Here the task is to tune the biaxial strain in the (010) plane until the mean nearest-neighbour distance of BN (Fmm2) is 1.4802 Å, within 0.0030 Å. The runs are done with GFN1-xTB in tblite 0.8.0. The settings you can choose from are -2.4, -1.2, 0, +1.2 and +2.4 %, and nothing in between can be run.

At −1.2 %, the first calculation gives 1.4287 Å. So far the value is too low. Since stretching a crystal usually moves its atoms apart, the next run uses 0 %, which gives 1.4461 Å.

From a straight line through the last two points, the target should lie near +2.4 %. The closest setting we can use is +2.4 %, and there the result is 1.4808 Å. That is close enough to the target of 1.4802 Å, and we stop after three runs.

All runs so far are summarised below, listed in the order in which they were made.

| strain (%) | mean nearest-neighbour distance (Å) |
|---|---|
| −1.2 | 1.4287 |
| 0 | 1.4461 |
| 2.4 | 1.4808 |